Which of the crystals of two elements has the wanted effective hole mass

One candidate at a time, r2SCAN+D3(BJ) calculations in GPAW 26.7.0 give the effective hole mass of 12 crystals of two elements until one reaches 1.1 mₑ, within 0.1 mₑ.

Candidates and their minimum direct gap, from earlier calculations:

```json
[
  {"candidate": "GaTe (C2/m)", "minimum direct gap (eV)": 1.34},
  {"candidate": "Mg2Si (antifluorite)", "minimum direct gap (eV)": 2.49},
  {"candidate": "CuBr (rock salt)", "minimum direct gap (eV)": 1.79},
  {"candidate": "SrF2 (fluorite)", "minimum direct gap (eV)": 7.78},
  {"candidate": "TeI (C2/m)", "minimum direct gap (eV)": 1.17},
  {"candidate": "Li2O (antifluorite)", "minimum direct gap (eV)": 6.13},
  {"candidate": "SrSe (rock salt)", "minimum direct gap (eV)": 3.24},
  {"candidate": "KI (rock salt)", "minimum direct gap (eV)": 4.68},
  {"candidate": "GaSe (P6_3mc)", "minimum direct gap (eV)": 1.47},
  {"candidate": "HfSe2 (CdI2 type)", "minimum direct gap (eV)": 1.76},
  {"candidate": "HfS2 (P6_3mc)", "minimum direct gap (eV)": 2.23},
  {"candidate": "MgI2 (CdI2 type)", "minimum direct gap (eV)": 4.58}
]
```

Among crystals of two elements, those with a larger minimum direct gap mostly have a larger effective hole mass, according to earlier results. The choice follows that. HfSe2 comes first, with an effective hole mass of 0.3 mₑ. Too low. A crystal with a larger minimum direct gap comes next: MgI2, at 4.58 eV. It gives 0.8 mₑ. The last two points suggest, on a straight line, a minimum direct gap of about 6.27 eV. With 6.13 eV, Li2O is the closest remaining choice, giving 1.4 mₑ. Linear estimate from the last two results: a minimum direct gap near 5.36 eV. Of the remaining candidates, KI, at 4.68 eV, comes nearest. Result: 1.1 mₑ. That matches 1.1 mₑ within the tolerance, so this is the crystal.